Runs with SevenNet-l3i5 in SevenNet 0.13.0 determine the share of In replaced by Al at which InN (zinc blende) has a lattice parameter a of 4.805 Å, within 0.030 Å. Only the settings 0, 25, 50, 75 and 100 % are available for this search.

The search begins at 100 %, which yields 4.401 Å. The first result, from a setting at the end of the range, lies below the target. The remaining settings all lie on one side, and the search picks 50 % from them. This run returns 4.714 Å. A straight line through the last two runs reaches the target at about 35 %. The nearest available setting is 25 %, and it gives 4.883 Å. No available setting meets the target of 4.805 Å. It lies between the results for the neighbouring settings 25 % and 50 %, neither of which comes close enough. The nearer one, 25 %, gives 4.883 Å, and linear interpolation places the target near 37 %.